Which value of the biaxial strain in the (001) plane gives BaSrHfTiO6 (Pmm2) the wanted band gap

At which biaxial strain in the (001) plane does the band gap of BaSrHfTiO6 (Pmm2) come to 2.799 eV, within 0.020 eV? We answered this with optB88-vdW calculations in CP2K 2026.2. We took the structures from earlier relaxations with LDA. Only -4.5, -3, -1.5 and 0 % are available as settings for the runs.

A first calculation at 0 % yields 2.648 eV. Since the first run used an extreme setting and came out too low, the search could only continue in one direction. −1.5 % was next and gave 2.736 eV. From a straight line through the last two results, the target lies at about −2.6 %. At −3 %, the closest setting, the value is 2.833 eV. −3 % and −1.5 % are adjacent settings, and the target of 2.799 eV falls between their results. Neither result lies within the tolerance. The search therefore ends without a match. The nearest result is 2.833 eV, from −3 %. By linear interpolation, the target would be reached near −2.5 %.

All runs described above are collected in the following table, in order.

```json
[
  {"strain (%)": 0, "band gap (eV)": 2.648},
  {"strain (%)": -1.5, "band gap (eV)": 2.736},
  {"strain (%)": -3, "band gap (eV)": 2.833}
]
```